Search among crystals that contain germanium for a target minimum direct gap

Which of 13 crystals that contain germanium has a minimum direct gap of 2.528 eV, within 0.090 eV? The minimum direct gap is calculated with PBEsol in FLEUR MaX-R8.1, one candidate at a time. The following table lists the mean atomic mass of each candidate, which is already known.

```
candidate      structure  mean atomic mass (u)
Si5Ge3             P-43m                    45
BaGeCO              P3m1                    59
SiGe                  Pm                    50
HfGeO4              Cmmm                    53
Ag2Ge2O3            R-3m                    58
ZnGeO3               R-3                    37
Zn2GeSnO6             R3                    42
Cs2GeSnBr6          P4/m                    94
ZrPdGe      half-Heusler                    90
GeC               P6_3mc                    42
Ba3GeSe4           Pm-3m                   100
ZrGe2SnO8           Cmmm                    40
Cs2GePbI6          Fm-3m                   131
```

Within crystals that contain germanium, earlier data show that crystals with a higher mean atomic mass mostly have a smaller minimum direct gap. This is used to direct the search. First, ZrGe2SnO8 is calculated, giving 1.789 eV. The value lies below the target. The next candidate has a lower mean atomic mass: ZnGeO3, at 37 u, which gives 2.549 eV. With the target at 2.528 eV, this result is close enough, and the search concludes with this crystal.